**The electron affinity of films that contain zinc and the choice of a suitable crystal**

Using PBE in GPAW, the electron affinity is calculated for one candidate after another, in order to find which of 10 films that contain zinc reaches 3.553 eV within 0.040 eV. The band gap of each candidate is known from earlier calculations and is listed below.

| candidate | crystal structure | film | band gap (eV) |
|---|---|---|---|
| Zn2Hg2SeS3(11-20) | P3m1 | 8.2 Å | 1.345 |
| Zn4TeSe2S(11-20) | P3m1 | 8.2 Å | 1.885 |
| ZnHgS2(11-20) | P3m1 | 4.0 Å | 2.172 |
| Zn4TeSeS2(010) | Cm | 10.1 Å | 1.905 |
| Zn2CdO3(110) | – | 10 Å, Cd at the surface | 0.362 |
| ZnCdTeSe(11-20) | R3m | 4.4 Å | 2.038 |
| MgZn2SeS2(11-20) | P3m1 | 5.9 Å | 2.455 |
| MnZnSO(11-20) | P3m1 | 5.5 Å | 0.626 |
| MgZnCdO3(11-20) | P3m1 | 8.4 Å | 1.114 |
| SrZn2As2(11-20) | P-3m1 | 4.3 Å | 1.327 |

Among films that contain zinc, the electron affinity has in earlier results mostly fallen as the band gap rises, and the search is guided accordingly.

Starting with ZnHgS2(11-20), the calculated electron affinity is 3.943 eV. The value is too high. Taking MgZn2SeS2(11-20) next, whose band gap is 2.455 eV and thus larger, gives 3.545 eV. This crystal is therefore the one sought, and the search ends.